The question is at which pressure the lattice parameter c of CuSe (P6_3/mmc) reaches 16.9259 Å, within 0.0300 Å. Calculations with PBEsol in GPAW provide the answer. Calculations are available only at 0, 3, 6 and 9 GPa, so the search is confined to these settings.

The search begins at 0 GPa, where the value is 17.2063 Å.

It is known that pressure usually shortens the lattice parameters. As the result so far was too high, the search continued with 6 GPa, yielding 16.7196 Å.

A straight line through the last two results reaches the target at about 3.5 GPa. The nearest available setting is 3 GPa, which gives 16.9439 Å.

This lies within the tolerance, and the search ended there.